Here I look among 14 films that contain gallium for one with a work function of 4.164 eV within 0.040 eV, calculating each candidate in turn with PBEsol in VASP. From earlier calculations, the candidates have the following mean nearest-neighbour distances.

| candidate | crystal structure | film | mean nearest-neighbour distance (Å) |
|---|---|---|---|
| MnGaCo2(110) | Heusler | 6.0 Å | 2.38 |
| GaN(001) | rock salt | 10.6 Å | 2.09 |
| LaGa2(11-20) | – | 8 Å, Ga at the surface | 2.74 |
| Ga2RhRu(110) | Heusler | 6.3 Å | 2.55 |
| LaGaSb2(110) | C222_1 | 4.3 Å | 2.76 |
| GaBP2(11-20) | R3m | 5.3 Å | 2.03 |
| Ga3SbAs2(010) | Imm2 | 6.2 Å | 2.49 |
| ScGaInN3(11-20) | P3m1 | 7.9 Å | 2.11 |
| AlGa2Pt2(0001) | – | 10 Å, Al at the surface | 2.56 |
| Zn2GaNi4Pb(110) | – | 8 Å, Pb at the surface | 2.44 |
| GaAu(001) | Pnma | 6.3 Å | 2.57 |
| MgGaNi2(110) | Heusler | 6.2 Å | 2.46 |
| Sc2TaNbGa4(110) | – | 8 Å, Ta at the surface | 2.80 |
| GaInSb2(010) | Cm | 11.4 Å | 2.87 |

In earlier results for films that contain gallium, the work function is mostly smaller when the mean nearest-neighbour distance is larger. This tells me which candidate to try.

First I calculate ScGaInN3(11-20): 4.346 eV.

Too high. I move to a larger mean nearest-neighbour distance and choose MnGaCo2(110) (2.38 Å), which gives 4.729 eV.

Contrary to the rule of thumb, MnGaCo2(110) brings me further from the target. I note that the mean nearest-neighbour distance is not all that counts and carry on. To bring the value down I need a larger mean nearest-neighbour distance, so I calculate LaGa2(11-20) (2.74 Å) and find 3.814 eV.

The straight line through the last two results crosses the target at a mean nearest-neighbour distance of about 2.60 Å. I therefore calculate GaAu(001) (2.57 Å), which gives 4.127 eV.

The result is within the tolerance, so this is the crystal I wanted.